**Effective electron mass across crystals of three elements and the search for a target value**

We want to find, among 13 crystals of three elements, one with an effective electron mass of 0.50 mₑ, give or take 0.02 mₑ. I calculate the effective electron mass with PBEsol+D3 in GPAW for one candidate after the other. I should mention that the geometries were relaxed with PBE before these calculations were done. The table below lists the minimum direct gap for each candidate, taken from earlier calculations.

```
candidate	minimum direct gap (eV)
CaMgC4 (Cm)	2.9
LiBeAs (P6_3/mmc)	2.3
Ga3PO7 (R3m)	3.0
CaZn3Te4 (Amm2)	1.0
SiP2O7 (P6_3/m)	5.8
Al2TeO6 (Cmmm)	0.4
Si2As2O (Cmc2_1)	1.4
LiBeSb (P6_3/mmc)	1.8
Zn4TeSe3 (P-43m)	0.9
AlIn2P3 (I-4m2)	1.1
AlIn2N3 (I-4m2)	0.4
Al2InN3 (P-3m1)	2.6
GaAlAs2 (P-4m2)	0.8
```

In earlier results for crystals of three elements, the ones with a larger minimum direct gap were mostly also the ones with a larger effective electron mass, and that guided the order of the search. First came SiP2O7. Its effective electron mass came out at 0.54 mₑ. The value is too high, so the next choice was CaMgC4, whose minimum direct gap is smaller at 2.9 eV. It came out at 0.50 mₑ. Since that is close enough to 0.50 mₑ, this crystal is the one the search was meant to find, and the search ends after two runs.